A target electron affinity among single layers that contain selenium

Which of 12 single layers that contain selenium has an electron affinity of 5.87 eV, within 0.10 eV? Calculations with HSE06 in VASP, one candidate at a time, can find out. These values rest on structures that had already been relaxed with a different method, LDA. For every candidate, the band gap is known from previous calculations:

```
candidate	band gap (eV)
Bi2TeSe2	1.72
Pb2SeS	1.85
MnSnP2Se4S2	1.83
WMoSe4	2.17
SnSe	1.51
Sb2Se3	0.90
Hf4SeS7	1.76
Zr2PtSe6	1.22
Sc2TeSe2	1.71
ScInSe3	0.73
GaInSe3	0.57
Hf3Se5S	1.18
```

Previous results offer a hint for single layers that contain selenium: where the band gap is larger, the electron affinity is mostly smaller.

To begin, Pb2SeS is calculated. Its electron affinity is 2.69 eV.

To bring the value up, a crystal with a smaller band gap is chosen: GaInSe3, at 0.57 eV. It gives 5.83 eV.

This crystal fits, and the search ends here.